### Films that contain silicon screened by ionisation energy

The target was an ionisation energy of 8.40 eV, within 0.10 eV, among 12 films that contain silicon. Each candidate was calculated separately with PBEsol in VASP 6.6.1. Structural relaxation had been carried out earlier with a different method, PBE. The following table gives the band gap of the candidates, as found in earlier calculations.

| candidate | crystal structure | film | band gap (eV) |
|---|---|---|---|
| Si3Ge2Sn(100) | Imm2 | 4.1 Å, H-capped | 1.463 |
| Si7Ge(010) | Cmm2 | 19.0 Å, H-capped | 0.351 |
| SiGe5(11-20) | P3m1 | 4.0 Å, H-capped | 1.826 |
| CaAl2SiPb(11-20) | P3m1 | 4.3 Å | 0.736 |
| Si5Ge2C(100) | I-4 | 13.2 Å | 0.395 |
| SiO2(110) | C222_1 | 4.4 Å | 5.339 |
| Si4Ge(100) | C2/m | 16.9 Å, H-capped | 0.796 |
| SiGeSn(010) | Cm | 8.4 Å, H-capped | 1.099 |
| Si2SnO6(001) | C2/c | 10.2 Å | 1.366 |
| SiGeSn2(11-20) | P3m1 | 4.3 Å, H-capped | 2.145 |
| SiGe(11-20) | wurtzite | 7.9 Å, H-capped | 1.625 |
| HfSiO4(110) | I4_1/amd | 7.0 Å | 4.107 |

Earlier results for films that contain silicon had shown that those with a larger band gap mostly had a higher ionisation energy. This guided the choice of candidates. Calculation began with HfSiO4(110), whose ionisation energy came out at 7.88 eV. The result fell short of the target, and SiO2(110), whose band gap was 5.339 eV, was chosen for its larger band gap. It gave 8.39 eV. The result matched the target of 8.40 eV within the tolerance, so this crystal was the one sought.